## A crystal with the wanted minimum direct gap among crystals of three elements

Goal: find which of 11 crystals of three elements has a minimum direct gap of 3.1 eV, within 0.1 eV. Candidates are calculated one at a time with r2SCAN+D3(BJ) in the unnamed code. Earlier calculations give the following mean nearest-neighbour distance for the candidates:

```
candidate        mean nearest-neighbour distance (Å)
Zr2Se3S (P-3m1)                                2.666
Sn2SeS3 (P-3m1)                                2.597
Al2TeSe (R3m)                                  2.546
AgC2N3 (Cmcm)                                  1.333
GaIn4N5 (R-3m)                                 2.266
InBiS3 (R3m)                                   2.658
W2MoS6 (P3m1)                                  2.403
ZrTiO4 (Pmma)                                  1.980
YGa3O6 (R3)                                    1.958
Ca2PN3 (Cmce)                                  1.895
AlBiO3 (R-3c)                                  1.998
```

Earlier results for crystals of three elements show that those with a larger mean nearest-neighbour distance mostly have a smaller minimum direct gap. This guides the choice. The first candidate is AgC2N3, with a minimum direct gap of 3.5 eV. This is too high, so next is a crystal with a larger mean nearest-neighbour distance: YGa3O6, with 1.958 Å. It gives 4.0 eV. YGa3O6 goes against the expected trend and lands further from the target, so more than mean nearest-neighbour distance matters here. The search continues. Since the value is too high, we pick GaIn4N5, whose mean nearest-neighbour distance is larger at 2.266 Å. The result is 0.8 eV. A straight line through the last two results meets the target at a mean nearest-neighbour distance of about 2.045 Å, so we calculate AlBiO3, the nearest remaining at 1.998 Å, and get 3.1 eV. This crystal fits the target within tolerance, so the search stops here.